It is to be found which of 12 crystals that contain zinc reaches an elastic constant C11 of 59 GPa to within 3 GPa. For this, PBE calculations in VASP 6.6.1 are run on one candidate at a time. For each candidate, the volume per atom has been determined in earlier calculations. These values are collected in the table below.

```
candidate     structure  volume per atom (Å³)
ZnAl2Se4            I-4                  24.8
Zn5Te2SeS2        I-4m2                  24.4
Zn5Te3Se2           R3m                  27.1
ZnCdTe2            P3m1                  32.8
Zn2HgTe2Se        I-4m2                  29.7
Zn2CuAu         Heusler                  14.7
ZnO              P6_3mc                  12.4
ZnSe        zinc blende                  23.6
ZnBeS2             P3m1                  17.3
Mg3ZnSe4          Pm-3m                  20.5
Zn6Te2Se3S         P3m1                  24.9
Zn2TeSe            P3m1                  26.6
```

Earlier results for crystals that contain zinc show that those with a larger volume per atom mostly have a lower elastic constant C11. This trend is used to guide the choice of candidates.

A first calculation was made for Zn2TeSe, giving 81 GPa.

That is too high, so the next candidate should have a larger volume per atom: Zn2HgTe2Se, with a volume per atom of 29.7 Å³. It gives 74 GPa.

The last result lies above the target, which points to a crystal with a larger volume per atom. ZnCdTe2, at 32.8 Å³, produces 59 GPa.

This crystal is therefore taken to be the one sought, and the search is concluded after three runs.